The aim was a band gap of 1.032 eV for KLaSn2O6 (P4/mmm), within 0.010 eV, by varying the biaxial strain in the (001) plane. Calculations used PBE in GPAW. Only 0, +0.5, +1 and +1.5 % are available as settings for the runs.

The run at 0 % gives 1.173 eV. The first run, at one end of the range of settings, gave a value above the target. All remaining settings lay on one side of it. We therefore ran +0.5 % next, which gave 1.101 eV. A straight line through the last two runs reaches the target at about +0.98 %. The nearest available setting is +1 %, which gives 1.028 eV. This lies within the tolerance, which ends the search after three runs.